Which of 11 crystals of space group R3m has a band gap of 3.385 eV, within 0.100 eV? We calculated the band gap for one candidate at a time with mBJ in VASP. Relaxation of the structures had been done with HSE06 ahead of these runs. The table lists the known mean atomic mass of every candidate.

```
candidate   mean atomic mass (u)
BaSrTi2O6                     42
GeTe                         100
Zn4CdSe3S2                    67
RbNbO3                        45
GePb3Te4                     151
BaTiO3                        47
Ge3PbTe4                     117
SiC                           20
KNbO3                         36
NbAg3Te3Se                   110
InGaZnO4                      45
```

Earlier results for crystals of space group R3m suggest that the band gap is mostly smaller where the mean atomic mass is higher, and the search uses this as a guide. We began with InGaZnO4, which gives 2.935 eV. The value is too low, so the next candidate, KNbO3, has a lower mean atomic mass (36 u). It yields 3.326 eV. This is the crystal sought, so the search ends here.